**Which of the crystals that contain nitrogen has the wanted density**

We are looking for a density of 2.30 g/cm³, within 0.20 g/cm³, among 11 crystals that contain nitrogen. The density is calculated for one crystal at a time, with PBEsol in VASP 6.6.1.

The candidates and their known mean atomic mass are as follows.

```
candidate,structure,mean atomic mass (u)
NaLiN2O6,R-3,15
NbAlN2,P3m1,37
CuAgC4N6,Amm2,25
In5As2P2N,R3m,80
Zr2Ti3N5,R-3m,40
YGaBN3,Cm,35
Y2Sc2GaN5,R3m,41
Al3B3P2N4,Cm,19
Lu2MoN2O2,P-6m2,72
ZrNb4AlN6,P3m1,48
Ga3AsPN,Imm2,55
```

Earlier results for crystals that contain nitrogen show that those with a higher mean atomic mass mostly have a higher density. We use this to guide the choice.

The first candidate is In5As2P2N. Its density comes out as 5.45 g/cm³.

Since the result exceeds the target, the next candidate has a lower mean atomic mass. This is ZrNb4AlN6 (48 u), which gives 7.63 g/cm³.

Contrary to what we expected, ZrNb4AlN6 is further from the target. Clearly, more than the mean atomic mass matters. Since the result exceeds the target, the next candidate has a lower mean atomic mass. This is NaLiN2O6 (15 u), which gives 2.37 g/cm³.

That matches the target of 2.30 g/cm³, so the search ends with this crystal.